The question is which share of O replaced by Se brings the lattice parameter a of BaO (rock salt) to 5.521 Å, within 0.050 Å. Calculations with PBEsol in Quantum ESPRESSO answer it. Runs are available only at 0, 25, 50, 75 and 100 %.

Run 1 at 50 % yields 6.162 Å. Since the value is too high and a single run gives no direction, the next run is at 100 %. Result: 6.558 Å. The last change took the value away from the target. At 0 %, on the other side, the result is 5.511 Å. The result lies within tolerance. Total: three runs.